Goal: find, among 13 crystals that contain antimony, a crystal whose shear modulus is within 4.0 GPa of 39.0 GPa. The shear modulus of each candidate is calculated separately with PET-MAD-S 1.6 in UPET. The table below lists the volume per atom of every candidate, taken from earlier calculations.

| candidate | volume per atom (Å³) |
|---|---|
| Tl3SbTe3 (R3m) | 37.238 |
| AlBSbAs (P1) | 20.799 |
| Al5Sb3As2 (I-4m2) | 26.765 |
| KSbSe2 (P2/c) | 33.181 |
| GaInSb2 (Ima2) | 31.969 |
| AlGa2SbAs2 (Cm) | 24.810 |
| B4SbAs2P (R3m) | 14.260 |
| Ga4Sb3As (P-43m) | 27.312 |
| OsSbP (Pmn2_1) | 18.251 |
| Ga2In2BiSbP2 (P3m1) | 28.035 |
| CaAg4SbP (R3m) | 20.714 |
| Ga2In2SbP3 (Pm) | 24.842 |
| Ga2InSb3 (I-4m2) | 30.902 |

Within crystals that contain antimony, earlier results link a larger volume per atom to a lower shear modulus in most cases. Candidates are chosen with this in mind.

1. First, Ga2In2SbP3 is calculated. Its shear modulus is 32.3 GPa.
2. Too low. Next is AlGa2SbAs2, whose volume per atom is smaller at 24.810 Å³. Result: 37.0 GPa.

This crystal fits the requirement within the tolerance, which completes the search after two runs.